We have been working through 10 tin vacancies to find one with a defect formation energy of 10.11 eV, within 0.40 eV, by calculating the defect formation energy of each candidate in turn with LDA in VASP 6.6.1. The outward shift of the neighbours of each candidate is known from earlier calculations and is listed in the table below.

```
candidate,crystal structure,defect,mean outward shift of neighbours (Å)
SiGeSn2O8,Cmm2,"Sn vacancy (site 1 of 2), cell of 23 atoms",0.067
Mg2SiSnN4,I-4,"Sn vacancy, cell of 31 atoms",0.252
ZrSnTe,P4/nmm,"Sn vacancy, cell of 23 atoms",-0.074
HfPdSn,half-Heusler,"Sn vacancy, cell of 23 atoms",0.014
SiGeSn2,P3m1,"Sn vacancy (next to 1 Ge and 3 Si), cell of 31 atoms",-0.416
Ge2Sn,P3m1,"Sn vacancy (site 2 of 2), cell of 23 atoms",-0.428
Cs2SnCl6,Fm-3m,"Sn vacancy, cell of 35 atoms",-0.229
Si3Ge4Sn,P-43m,"Sn vacancy, cell of 31 atoms",-0.335
Cd2SnO4,spinel,"Sn vacancy, cell of 27 atoms",0.258
SiSn,Imm2,"Sn vacancy (site 3 of 3), cell of 29 atoms",-0.780
```

Earlier results for tin vacancies show that those with a larger outward shift of the neighbours mostly also have a higher defect formation energy, and this was used to guide the choice of candidates.

Our starting point was the Sn vacancy in Mg2SiSnN4, for which the calculation gave 8.39 eV. With the value below the target, we moved to the Sn vacancy in Cd2SnO4, whose outward shift of the neighbours of 0.258 Å is larger, and found 10.27 eV. The search therefore stopped with this crystal as the one being looked for.